## A search among crystals of space group C2/m for a chosen band gap

Among 10 crystals of space group C2/m, I looked for one with a band gap of 1.87 eV, within 0.10 eV, calculating the band gap with rVV10 in Quantum ESPRESSO for one candidate at a time. The structures were not relaxed in these calculations but had been relaxed with PBEsol before. The mean atomic mass is already known for every candidate and is listed below:

| candidate | mean atomic mass (u) |
|---|---|
| TaInN2O | 67.96 |
| KSc2CuO4 | 32.07 |
| Mg2As2O7 | 28.22 |
| W3Mo2Si10 | 68.28 |
| Cd2As2O7 | 44.24 |
| MgCd2C3N6 | 30.77 |
| BaC2 | 53.78 |
| Ti5NbO12 | 29.12 |
| Mg2CdC3N6 | 23.42 |
| BiTeS | 122.88 |

Earlier results for crystals of space group C2/m show that those with a higher mean atomic mass mostly have a smaller band gap. I used this to guide the choice of candidates. The first candidate was Mg2As2O7, for which the band gap came out as 3.21 eV. To bring the value down, the next crystal needed a higher mean atomic mass. I took BaC2, with 53.78 u, and the result was 1.84 eV. This is the crystal I was looking for, so the search ends here.